Among 14 crystals of three elements, the search looks for an estimated Vickers hardness of 6.24 GPa, within 0.30 GPa. Each candidate receives its own calculation with PET-OMat-S in UPET.

Earlier calculations give the bulk modulus of each candidate, as the following table lists.

| candidate | structure | bulk modulus (GPa) |
|---|---|---|
| In5As2P3 | I-4m2 | 53.8 |
| Ga2BP3 | I-4m2 | 98.7 |
| Si7Ge8C | Cm | 77.2 |
| GaBP2 | P3m1 | 102.0 |
| SiGe4Sn5 | Cm | 45.2 |
| Ga3Sb2P | Imm2 | 51.5 |
| In8AsN7 | Fmm2 | 104.3 |
| Al2B3Sb5 | R3m | 66.1 |
| SiGe5N8 | I-4 | 193.3 |
| Si3GeC2 | P3m1 | 133.5 |
| In3SbP2 | P3m1 | 46.0 |
| Al4Sb3As | P3m1 | 51.4 |
| In6SbP5 | P3m1 | 52.1 |
| GaInSb2 | P3m1 | 39.2 |

For crystals of three elements, earlier results link a higher bulk modulus to a higher estimated Vickers hardness in most cases. The choice of the next candidate follows this trend. The search starts with Ga2BP3, whose estimated Vickers hardness comes out at 9.60 GPa. Since the value lies above the target, the search picks In5As2P3, whose bulk modulus of 53.8 GPa is lower. It gives 4.38 GPa. By a linear estimate, the target corresponds to a bulk modulus of about 69.8 GPa. Of the candidates left, Al2B3Sb5 with 66.1 GPa comes closest and returns 5.50 GPa. A straight line through the last two results reaches the target at a bulk modulus near 74.2 GPa. Nearest among those left is Si7Ge8C (77.2 GPa), with a result of 7.90 GPa. After four runs, the search stops with no crystal found. The results and the guiding rule give the wanted crystal a bulk modulus between 66.1 GPa and 77.2 GPa, yet none of the untried candidates lies there. Al2B3Sb5 comes closest, with 5.50 GPa.